Among 11 crystals of three elements, we seek one with an effective hole mass of 0.625 mₑ ± 0.030 mₑ, computing candidates in turn with mBEEF using VASP. Earlier calculations give the minimum direct gap of each candidate:

```
candidate     structure  minimum direct gap (eV)
LiAlS2         P6_3/mmc                     3.11
LaYSe3             Pnma                     2.35
CdSiAs2           I-42d                     1.17
Ba2AuN              R3m                     1.14
ScPdAs     half-Heusler                     0.62
KInSe2             R-3m                     1.96
ZrRhAs     half-Heusler                     1.50
ScPdP      half-Heusler                     1.24
InBN2             P-4m2                     1.14
AlAuS2         P6_3/mmc                     2.38
LaScSe3            Pnma                     1.82
```

Guided by earlier results, in which crystals of three elements with a larger minimum direct gap mostly show a larger effective hole mass, the search proceeds accordingly.

The calculation begins with InBN2 and yields 0.369 mₑ.

To raise the result, the next candidate has a larger minimum direct gap: LaScSe3 at 1.82 eV, yielding 0.430 mₑ.

This is too low, so a crystal with a larger minimum direct gap follows: LaYSe3 (2.35 eV), giving 0.523 mₑ.

Linear estimation suggests a minimum direct gap of about 2.93 eV. Among those left, LiAlS2 (3.11 eV) is closest, with a result of 0.812 mₑ.

From a straight line through the last two points, the target lies at a minimum direct gap near 2.62 eV. We calculate AlAuS2 (2.38 eV) and obtain 0.643 mₑ.

The search stops here: this is the crystal sought.